# Screening of crystals that contain phosphorus for a target effective electron mass

An effective electron mass of 0.318 mₑ, within 0.010 mₑ, is the target for a search among 12 crystals that contain phosphorus. Each candidate is calculated in turn with PBE+D3 in CP2K. The table below lists the minimum direct gap of each candidate, taken from earlier calculations.

| candidate | minimum direct gap (eV) |
|---|---|
| Ga4AsP3 (Amm2) | 1.132 |
| BP (zinc blende) | 3.452 |
| Ga3As2P (P3m1) | 0.534 |
| AlGa3AsP3 (Cm) | 1.347 |
| AlGaBP3 (P3m1) | 1.038 |
| AlGa2As2P (I-4m2) | 1.155 |
| Al6AsP5 (P3m1) | 2.333 |
| Al3InP4 (P-43m) | 1.810 |
| Al4SbAsP2 (Pmm2) | 0.736 |
| Ga2AsP (R3m) | 0.775 |
| Ga2BP3 (P3m1) | 0.885 |
| Ga3AsP2 (P3m1) | 0.962 |

A trend is known from earlier results for crystals that contain phosphorus: a larger minimum direct gap mostly goes with a larger effective electron mass. It is applied here to guide the choice. The first candidate is Ga2AsP, with a calculated effective electron mass of 0.061 mₑ. As the last value lies below the target, Al6AsP5, with a larger minimum direct gap of 2.333 eV, follows. It yields 0.328 mₑ. This result is close enough to 0.318 mₑ, and the crystal is taken as the one sought. In total, two runs were made.